To identify which of 8 crystals that contain cobalt reaches a net spin moment per atom of 1.127 μB within 0.030 μB, the net spin moment per atom is calculated candidate by candidate with OFR2 as implemented in VASP. As a starting point, the volume per atom of each candidate, as determined in earlier calculations, is shown below.

| candidate | volume per atom (Å³) |
|---|---|
| Co7Pt (Fm-3m) | 11.112 |
| CoPt (P4/mmm) | 13.026 |
| CoPt7 (Fm-3m) | 14.738 |
| MnFe2Co (P4/mmm) | 10.972 |
| MnInCo2 (Heusler) | 12.822 |
| FeCo (CsCl type) | 11.045 |
| MnCo2Sn (Heusler) | 12.890 |
| MnCo2Pb (Heusler) | 13.606 |

Among crystals that contain cobalt, a larger volume per atom has been found in earlier results to go mostly with a smaller net spin moment per atom, and the selection was guided accordingly. A value of 1.509 μB is found for the first candidate, Co7Pt. The result lies above the target. Accordingly, MnInCo2, whose volume per atom of 12.822 Å³ is larger, is calculated next and gives 1.124 μB. This crystal is therefore the one that was sought, and the search was concluded after two runs.